What we set out to find was the pressure that brought the lattice parameter c of Sr2ZrHfO6 (Amm2) to 5.79 Å within 0.01 Å, using PET-OMat-S calculations in UPET. Only the settings 0, 4, 8 and 12 GPa are admissible for the calculations.

To begin with we ran at 12 GPa, and the result was 5.75 Å. Since pressure usually shortens the lattice parameters, and our value was too low, we went to 8 GPa next. It came out at 5.79 Å. This was close enough to 5.79 Å, so no further runs were needed.